### Search among films with (001) faces that contain titanium for a target density of states near the Fermi level

Calculations with PBEsol in GPAW are made for one candidate at a time to find which of 9 films with (001) faces that contain titanium has a density of states near the Fermi level of 1.9 states/eV per atom to within 0.1 states/eV per atom.

Table of mean nearest-neighbour distances for all candidates, taken from earlier calculations:

```
candidate	crystal structure	film	mean nearest-neighbour distance (Å)
Ti2Pd3(001)	Cmcm	4.6 Å	2.514
Ti2WSi6(001)	C222	12.9 Å	2.545
Ti(001)	fcc	16.2 Å	2.810
TiSe(001)	Pnma	12.3 Å	2.504
Ti3Mo2Ge10(001)	–	11 Å, Mo at the surface	2.579
Zr2TiN3(001)	Immm	9.4 Å	2.137
Ti3V2C5(001)	–	11 Å, V at the surface	2.035
TiC(001)	rock salt	4.3 Å	2.093
ZrTiSi4(001)	C2/m	7.2 Å	2.484
```

For films with (001) faces that contain titanium, earlier results link a larger mean nearest-neighbour distance to a mostly higher density of states near the Fermi level. The next candidate is chosen on that basis.

Starting with Zr2TiN3(001), the calculated density of states near the Fermi level is 0.4 states/eV per atom. Too low. Moving to a larger mean nearest-neighbour distance, Ti(001) (2.810 Å) is calculated and yields 1.9 states/eV per atom. Ti(001) meets the target with 1.9 states/eV per atom, after two runs.